Adjusting strain along [0001] under uniaxial stress to set the Fermi velocity of MoP (WC type)

Target: a Fermi velocity of 5.90 ×10⁵ m/s (tolerance 0.02 ×10⁵ m/s) for MoP (WC type), adjusted through the strain along [0001] under uniaxial stress. Method: RPBE+SOC, GPAW. Structural relaxation was carried out beforehand with LDA. Within this data set, the setting takes the values -2.4, -1.6, -0.8 and 0 % only.

The first run, at -0.8 %, gives 6.16 ×10⁵ m/s. The result lies above the target. A second run at 0 %, needed to establish the direction, gives 6.26 ×10⁵ m/s. A straight line through the last two runs reaches the target at about -2.88 %. The nearest available setting is -2.4 %, which gives 5.91 ×10⁵ m/s. This meets the target within the tolerance, so the search terminates.